Suppose we want a crystal with a net spin moment per atom of 0.4 μB, give or take 0.1 μB, among 9 crystals that contain ruthenium. We calculate the net spin moment per atom of the candidates one by one with LAK, using VASP 6.6.1. Before these calculations, the structures had been relaxed with another method, PBE. The table below lists the density of states near the Fermi level for each candidate, taken from earlier calculations.

| candidate | structure | DOS within 0.2 eV of the Fermi level (states/eV per atom) |
|---|---|---|
| BaRu2PbO6 | Imm2 | 0.3 |
| CoAgRu2 | Pmmm | 0.6 |
| NbRuO4 | Cmmm | 0.3 |
| Sr2HfRuO6 | C2/m | 0.3 |
| Sr2TiRuO6 | I4/m | 0.2 |
| FeRu | CsCl type | 1.0 |
| Al2RuBiO6 | R3 | 0.4 |
| AlNi6Ru | P4/mmm | 0.5 |
| AlCoRu | I4mm | 0.6 |

To choose among the candidates, we relied on a trend seen in earlier results for crystals that contain ruthenium: a higher density of states near the Fermi level mostly goes with a larger net spin moment per atom. The first candidate is CoAgRu2, and its net spin moment per atom comes out as 1.4 μB. This is too high, so we next take a crystal with a lower density of states near the Fermi level: Sr2TiRuO6, whose density of states near the Fermi level is 0.2 states/eV per atom. It gives 0.2 μB. That is too low. The next candidate should have a higher density of states near the Fermi level, so we choose BaRu2PbO6, with 0.3 states/eV per atom, and obtain 0.4 μB. This crystal fulfils the target of 0.4 μB. It is the one we were looking for, found after three runs.